We have 13 films that contain antimony and want the one whose work function is 3.7 eV, within 0.1 eV. Each candidate gets its own PBEsol calculation in the unnamed plane-wave code, one after another.

To start with, this is the mean nearest-neighbour distance of each candidate from earlier calculations:

| candidate | crystal structure | film | mean nearest-neighbour distance (Å) |
|---|---|---|---|
| InAu3Sb2(100) | I4/mmm | 5.9 Å | 2.75 |
| Ti2GaPt2Sb(110) | I-42d | 8.6 Å | 2.53 |
| Pt2Bi3Sb(0001) | R-3 | 11.9 Å | 2.73 |
| Zr2Sb(100) | I4/mmm | 6.1 Å | 2.88 |
| Ga3Sb2N(100) | I-4m2 | 7.8 Å | 2.28 |
| Ga2Pd4SbAs(100) | – | 7 Å, As at the surface | 2.48 |
| SrCu2Sb2(110) | P4/nmm | 9.0 Å | 2.70 |
| In3SbTe2(100) | Immm | 4.3 Å | 2.88 |
| SbO2(001) | C2/c | 6.5 Å | 1.95 |
| YScSb(100) | P4/nmm | 4.3 Å | 2.99 |
| LaSb(001) | rock salt | 13.1 Å | 3.19 |
| YPtSb(110) | half-Heusler | 9.2 Å | 2.74 |
| Ga2Pd4BiSb(100) | – | 7 Å, Bi at the surface | 2.53 |

Earlier results for films that contain antimony show that a larger mean nearest-neighbour distance mostly goes with a smaller work function, and we use that to pick the next candidate.

Our first pick is Ga2Pd4BiSb(100). It comes out at 4.4 eV. The value lies above the target. A crystal with a larger mean nearest-neighbour distance should help, so YScSb(100) (2.99 Å) is next, giving 3.3 eV. We're below the target, so we pick Pt2Bi3Sb(0001), whose mean nearest-neighbour distance of 2.73 Å is smaller. That gives 4.1 eV. The result is too high, so a crystal with a larger mean nearest-neighbour distance comes next: Zr2Sb(100), with a mean nearest-neighbour distance of 2.88 Å. It gives 3.7 eV. With that result, close to 3.7 eV, this crystal is the one the search was looking for.